Here's a search for the strain along [111] under uniaxial stress at which TaC (rock salt) has a maximum zone-centre phonon frequency without LO shift of 564.3 cm⁻¹ (tolerance 1.0 cm⁻¹). All runs are HSE06, done in the unnamed code. Only -1.5, 0, +1.5 and +3 % are available as settings for the runs, so intermediate values can't be checked directly.

Starting at +3 %, the result is 559.2 cm⁻¹. That first value was too low, and because it came from the setting at the edge of the range, there's just one direction left to try. +1.5 % came next and gave 564.8 cm⁻¹.

Good enough, as it's inside the tolerance, and the search ends there. Interpolated between the runs, the setting for exactly 564.3 cm⁻¹ is about +1.63 %.